Among 15 films that contain tellurium, is there one whose electron affinity comes to 4.5 eV, within 0.1 eV? The electron affinity of each candidate is worked out in turn, using HSE06 in the unnamed plane-wave code. The band gap of every candidate is known from earlier calculations and is listed here.

| candidate | crystal structure | film | band gap (eV) |
|---|---|---|---|
| HgZnTe2(110) | I-42d | 11.1 Å | 1.69 |
| Zn4CdTeSe4(010) | Imm2 | 8.2 Å | 1.93 |
| MgAg2GeTe4(100) | I-42m | 12.7 Å | 0.96 |
| Ga2GeTe(110) | I-42d | 12.6 Å | 1.12 |
| Ag2SnTe2Se(010) | Cmc2_1 | 20.1 Å | 0.87 |
| GeSn4Te5(100) | I4 | 19.7 Å | 0.94 |
| GaBiTeO6(11-20) | P312 | 10.4 Å | 3.58 |
| LaBiTeO2(100) | I4mm | 4.0 Å | 2.28 |
| TeO2(100) | P2_12_12_1 | 4.3 Å | 4.84 |
| Al2CuAgTe4(100) | I-42m | 9.1 Å | 1.42 |
| MgTe(11-20) | NiAs type | 10.5 Å | 1.83 |
| MgZnTe2(110) | I-42d | 20.0 Å | 2.85 |
| Ag2SiTe3(010) | Cmc2_1 | 11.4 Å | 1.50 |
| Pb5Te3Se2(11-20) | R-3m | 8.9 Å | 1.48 |
| ZnBeTe2(110) | I-42d | 4.1 Å | 3.48 |

The choice is guided by what earlier results show for films that contain tellurium: those with a larger band gap mostly have a smaller electron affinity.

For GeSn4Te5(100), the first crystal calculated, the electron affinity is 3.6 eV.

The last result is too low. Going to a smaller band gap means Ag2SnTe2Se(010), with 0.87 eV, and its result is 4.5 eV.

Ag2SnTe2Se(010) meets the target with 4.5 eV, after two runs.